## The share of Cu replaced by Ag needed for a given density of Cu2O (Pn-3m)

The aim is a density of 6.92 g/cm³ for Cu2O (Pn-3m), within 0.05 g/cm³, by changing the share of Cu replaced by Ag. Each setting was calculated with optB88-vdW, using SIESTA. One thing to be aware of is that the setting cannot be varied freely. Runs are possible at 0, 25, 75 and 100 % and at no other values.

The first run, at 0 %, gives 5.97 g/cm³. Starting at an extreme setting has a useful consequence here: the value was too low, so every remaining candidate lies on the same side. The next run used 25 % and returned 6.26 g/cm³. A linear estimate from the last two runs suggests 82 %. I ran the nearest available setting, 75 %, and got 6.76 g/cm³. A straight line through the last two runs reaches the target at about 91 %. The nearest setting available is 100 %, which gives 6.90 g/cm³. That is within the tolerance, so the search stops here.